For KAgBr2 (P-3m1), we search for the pressure that brings the density to 4.34 g/cm³, allowing a deviation of 0.02 g/cm³. All runs use PET-OMat-S in UPET. Only the following settings are available for runs: 0, 1, 2 and 3 GPa.

Starting at 0 GPa, we find 4.18 g/cm³. Here pressure raises the density. With the value so far too low, that places the next run at 1 GPa, and the result there is 4.35 g/cm³. That is within the tolerance, and the search is complete.